Using MS2 in VASP, I looked for the pressure at which the mean nearest-neighbour distance of AlIr (CsCl type) equals 2.578 Å to within 0.002 Å. I could only run the calculations at 0, 2.5, 5 and 10 GPa, so the answer has to come from those settings.

I started at 0 GPa and got 2.586 Å.
So far the value was too high. It is well established that pressure usually brings the atoms closer together, so the next setting to try was 2.5 GPa, and it gave 2.578 Å.
This falls within the tolerance, and I stopped there.